At which strain along [0001] under uniaxial stress does the band gap of Sr3ReH7 (P6_3/mmc) reach 0.987 eV, within 0.009 eV? Calculations with AM05 in SIESTA 5.4.2 are used to answer this question. The geometries were not optimised in these calculations but taken from an earlier relaxation with PBEsol. Within this study, a crystal can be computed at -3, -1.5, 0, +1.5 and +3 % only.

An initial run is made at 0 %, and it gives 1.053 eV. Because the value is above the target and its trend is not yet known, the next run is placed at +3 %. It gives 0.966 eV.

With the target enclosed by the runs at 0 % and +3 %, the search continues at +1.5 % and obtains 1.010 eV. No setting met the target. The results at +1.5 % and +3 %, which are neighbouring settings, bracket 0.987 eV, yet neither lies within the tolerance. The closer of the two is +3 %, at 0.966 eV, and a straight-line interpolation between them reaches the target near +2.3 %.